**Which biaxial strain in the (10-10) plane gives MgCdTeS (R3m) the mean nearest-neighbour distance we want?**

Calculations with PBE, run in VASP 6.6.1, are used here to find the biaxial strain in the (10-10) plane that brings the mean nearest-neighbour distance of MgCdTeS (R3m) to 2.6390 Å within 0.0006 Å. The search is confined to 0, +1, +2 and +3 %, as these are the only settings at which runs can be made.

The first run, at +2 %, gives 2.6351 Å.

The result so far is too low, and physics points the way: stretching a crystal usually moves its atoms apart. Moving accordingly to +3 % gives 2.6388 Å. That is within the tolerance, so the search ends after two runs.